Target: an elastic constant C11 of 189 GPa for Si (diamond), within 2 GPa. I vary the pressure and calculate with PBEsol, using VASP. I have no settings other than 0, 2, 4, 6 and 8 GPa to work with.

I start at 0 GPa. It gives 156 GPa.

I started at one end of the available settings and the value was too low. Every remaining setting lies on one side. With 4 GPa the value is 173 GPa.

From a straight line through the last two runs: about 7.8 GPa. Next run at 8 GPa, the closest I can use. Result: 188 GPa.

That meets the target of 189 GPa, and I end the search.